**A crystal with the wanted band gap among crystals of space group P-43m**

Target: a band gap of 0.468 eV, within 0.070 eV, among 14 crystals of space group P-43m. Each candidate is calculated separately with PBE+D4 in CP2K.

We already have the volume per atom for all candidates from earlier calculations:

| candidate | volume per atom (Å³) |
|---|---|
| Hg4Te3Se | 34.2 |
| B4Sb3P | 16.1 |
| Zn4S3O | 17.5 |
| Cd4SeS3 | 26.4 |
| Cd4Se3S | 28.1 |
| BaNaIn3P4 | 29.2 |
| Ga4AsP3 | 20.8 |
| Al3GaP4 | 20.3 |
| AlGa3P4 | 20.2 |
| Al3BN4 | 9.2 |
| NaCaIn3P4 | 26.4 |
| Hg4TeSe3 | 31.2 |
| B4SbP3 | 12.8 |
| Al3GaSb4 | 29.1 |

The choice leans on earlier results for crystals of space group P-43m, where a larger volume per atom has mostly meant a smaller band gap.

Candidate 1 is Hg4Te3Se, with a band gap of 0.000 eV. That's too low, so next is a crystal with a smaller volume per atom: Hg4TeSe3, at 31.2 Å³. It gives 0.000 eV. The result is below the target, so the next candidate should have a smaller volume per atom. Cd4Se3S has 28.1 Å³ and comes out at 0.639 eV. A straight line through the last two results puts the target at a volume per atom of about 28.9 Å³. Among the remaining candidates, Al3GaSb4 comes nearest, at 29.1 Å³. It gives 0.488 eV. That is the one. Finished after four runs.